The question is which of 8 crystals of space group P4/nmm has a maximum atomic spin moment of 2.27 μB, within 0.08 μB. I calculate the maximum atomic spin moment for one candidate at a time with r2SCAN in the unnamed code. Before these calculations, I had relaxed the crystal structures with PBEsol. For each candidate the density of states near the Fermi level is available from earlier calculations and is listed here.

<table>
<tr><th>candidate</th><th>DOS within 0.2 eV of the Fermi level (states/eV per atom)</th></tr>
<tr><td>CaMnBi2</td><td>0.57</td></tr>
<tr><td>NaMnP</td><td>0.61</td></tr>
<tr><td>LiMnBi2</td><td>0.60</td></tr>
<tr><td>YMnSi</td><td>0.48</td></tr>
<tr><td>MnCdBi2</td><td>0.64</td></tr>
<tr><td>YMnAl</td><td>0.52</td></tr>
<tr><td>ThCo2As2</td><td>0.35</td></tr>
<tr><td>SmCoAsF</td><td>1.17</td></tr>
</table>

Guide for the search: among crystals of space group P4/nmm, earlier results show that a higher density of states near the Fermi level mostly comes with a larger maximum atomic spin moment. The first candidate is CaMnBi2, which gives 4.03 μB. With the result above the target, I go to a lower density of states near the Fermi level and calculate ThCo2As2 (0.35 states/eV per atom). It gives 0.96 μB. I estimate with a straight line through the last two results that the target lies at a density of states near the Fermi level of about 0.44 states/eV per atom. The nearest remaining candidate, YMnSi (0.48 states/eV per atom), gives 2.33 μB. This crystal is the one I was looking for, so the search ends here.